Among 14 crystals of space group P-3m1, we searched for one with a Debye temperature of 205.2 K to within 20.0 K. Each candidate was calculated in turn with LDA as implemented in GPAW. For each candidate, the mean nearest-neighbour distance has been calculated previously. The values are collected below.

```
candidate  mean nearest-neighbour distance (Å)
Cd2SnS3                                 2.7051
TaMoC2                                  2.2000
Y2InN3                                  2.3592
Mg2SnS3                                 2.6307
Ba2SnS3                                 3.0302
BaMg2As2                                2.7946
BaMg2Sb2                                2.9706
TaNbC2                                  2.2420
BaMg2Bi2                                3.0353
CdPb2Se3                                2.9021
Y3C2Br                                  2.5131
Y3AgIr2                                 2.9256
LiMg2Ag3                                2.7341
HfTaC2                                  2.2692
```

The search is guided by a trend seen in earlier results for crystals of space group P-3m1. In these, a larger mean nearest-neighbour distance is mostly accompanied by a lower Debye temperature.

The first candidate was LiMg2Ag3, with a Debye temperature of 262.6 K.

The last result exceeded the target. We therefore moved to a larger mean nearest-neighbour distance and calculated BaMg2As2 (2.7946 Å), obtaining 325.9 K.

The value for BaMg2As2 moved away from the target, which the rule of thumb did not predict. Other factors besides the mean nearest-neighbour distance are involved. To lower the result, the next candidate needed a larger mean nearest-neighbour distance. BaMg2Bi2, with 3.0353 Å, gave 204.5 K.

It is therefore the crystal that was looked for. The search required three runs.